### A screen of crystals of space group P2/m for a chosen longitudinal speed of sound

The goal is a longitudinal speed of sound of 6.38 km/s, within 0.20 km/s, among 12 crystals of space group P2/m. Each candidate is calculated in turn, using PBE in the unnamed code.

Known values of the volume per atom, taken from earlier calculations, are given for all candidates in the table.

| candidate | volume per atom (Å³) |
|---|---|
| GeSn3O8 | 11.85 |
| ZrHf3O8 | 12.91 |
| Sc5InN6 | 11.74 |
| SiGe3O8 | 9.31 |
| Sr3Mg3N4 | 18.66 |
| NaLiSn4As4 | 25.62 |
| Al2CuAg | 15.40 |
| Si3SnO8 | 9.09 |
| Zr3GeO8 | 12.26 |
| TaVW2 | 15.94 |
| Hf3GeO8 | 12.09 |
| Ti3GeO8 | 10.44 |

The choice is guided by earlier results for crystals of space group P2/m: where the volume per atom is larger, the longitudinal speed of sound is mostly lower.

1. First up is Sr3Mg3N4: 5.62 km/s.
2. The value lies below the target. Next is TaVW2, whose volume per atom of 15.94 Å³ is smaller, and it gives 4.69 km/s.
3. With TaVW2, the value moved away from the target despite the rule of thumb. Since volume per atom does not settle it alone, the search continues. Since the result falls short, the next pick has a smaller volume per atom: GeSn3O8 at 11.85 Å³, yielding 6.79 km/s.
4. The linear estimate from the last two results is a volume per atom of about 12.65 Å³. ZrHf3O8, with 12.91 Å³, is nearest among those left and gives 6.44 km/s.

Here the search ends, since this is the crystal that was looked for.